Which of 11 crystals that contain strontium has an effective hole mass of 1.10 mₑ, within 0.07 mₑ, was determined by calculating the effective hole mass of the candidates one by one with LDA in SIESTA. Values of the minimum direct gap are available from earlier calculations for all candidates and are collected in the following table.

```
candidate,structure,minimum direct gap (eV)
Sr3SeS2,P-3m1,2.646
Sr2IBr3,P-6m2,3.164
Ba3SrTa2O9,P-3m1,3.429
BaSrZr2O6,Amm2,3.437
Sr2VAlO6,Fm-3m,1.387
SrCaAsI,Pmm2,1.057
Sr3Ga2Cl2O5,I4/mmm,2.721
NaSrP,P-62m,1.222
Sr2HfSnO6,C2/m,4.073
Sr2HfSnO6,P4/m,3.885
SrCdAsF,P4/nmm,1.038
```

Candidates were selected with the help of earlier results for crystals that contain strontium, which show that a larger minimum direct gap mostly coincides with a larger effective hole mass.

The calculation for SrCdAsF, chosen as the first candidate, yielded 0.30 mₑ.

A crystal with a larger minimum direct gap was required, since the result was too low. For Sr3SeS2, with 2.646 eV, the calculation yielded 0.47 mₑ.

As the value was too low, Sr2HfSnO6 (P4/m) was taken next because of its larger minimum direct gap of 3.885 eV. A value of 1.09 mₑ was obtained.

With this value, the crystal sought was found, and no further candidates were examined.